We want a crystal with a minimum direct gap of 2.112 eV, within 0.080 eV, from a list of 11 crystals that contain bismuth. Method: LDA, program: SIESTA 5.4.2, one candidate per run. All geometries had been relaxed with PBE+D3(BJ) before this step. For guidance, the mean atomic mass of each candidate, already known:

```
candidate            mean atomic mass (u)
Nb2PbBi2O9 (I4/mmm)                  68.2
Bi2Se3 (Pnma)                       131.0
Bi4Te3S3 (R3m)                      131.5
Bi5SbTe9 (Cm)                       154.3
KYTaBiO6 (P4mm)                      61.4
BiSb3Te4Se2 (R3m)                   124.3
Sc2BiSbTe2Se4 (Cm)                   99.2
TiHgBi2O6 (P4mm)                     76.2
Bi3SbTe6 (R3m)                      151.4
BiSbS3 (R3m)                         85.4
BiSb3Te2Se4 (R3m)                   114.5
```

In earlier results for crystals that contain bismuth, those with a higher mean atomic mass mostly showed a smaller minimum direct gap. So we lean on the mean atomic mass when choosing. Starting with Bi5SbTe9: 0.174 eV. That falls short. Trying a lower mean atomic mass with Nb2PbBi2O9 (68.2 u) gives 2.074 eV. That matches 2.112 eV within the tolerance, so this is our crystal.